Among 9 crystals that contain gallium, a crystal with a mean nearest-neighbour distance of 2.35 Å, within 0.02 Å, is sought. Candidates are calculated one after the other with SevenNet-l3i5 in SevenNet.

The table below lists the known mean atomic mass of each candidate.

| candidate | structure | mean atomic mass (u) |
|---|---|---|
| Mn3GaCo3Pb | P4mm | 77.3 |
| GaP | WC type | 50.3 |
| EuAl3Ga | I-4m2 | 60.5 |
| MnGaInO4 | R3m | 43.4 |
| Al2GaIn5P8 | Fmm2 | 59.1 |
| Al5GaPN5 | Cm | 25.5 |
| GaCuSe2 | P6_3/mmc | 72.8 |
| Ga2CuAgSe4 | I-4 | 78.3 |
| GaAuSeS | R3m | 94.4 |

Among crystals that contain gallium, a higher mean atomic mass has mostly been found together with a larger mean nearest-neighbour distance in earlier results. The choice of the next candidate is guided by this.

A first calculation was made for MnGaInO4, giving 2.04 Å.

The value is too low. The search moves to a higher mean atomic mass. For GaCuSe2, with 72.8 u, the result is 2.35 Å.

The target of 2.35 Å is met by this crystal, so the search is ended here.